Target exciton binding energy: a search over crystals of two elements

Among 8 crystals of two elements, which reaches an exciton binding energy of 0.616 eV to within 0.100 eV? Calculations with VASP at the G0W0+BSE level, one crystal at a time, decide it. Structures were relaxed beforehand with HSE06+D3. Below are the refractive indices at 589 nm with excitons of the candidates, as found in earlier calculations.

```
candidate  structure  refractive index at 589 nm, with excitons
CS2             Pbcn                                      1.764
SF6            Im-3m                                      1.319
Se2C            Pbcn                                      1.956
CO2           rutile                                      1.430
CF4             C2/c                                      1.296
CS2           rutile                                      1.759
GeBr3            R-3                                      1.801
HgCl2      CdI2 type                                      2.194
```

Earlier results for crystals of two elements show that those with a higher refractive index at 589 nm with excitons mostly have a smaller exciton binding energy, which guides the choice.

First up is CO2: 4.880 eV.

Since the value is too high, we pick HgCl2 with its higher refractive index at 589 nm with excitons (2.194) and obtain 0.624 eV.

The result is within tolerance, so this is the crystal sought, and the search ends after two runs.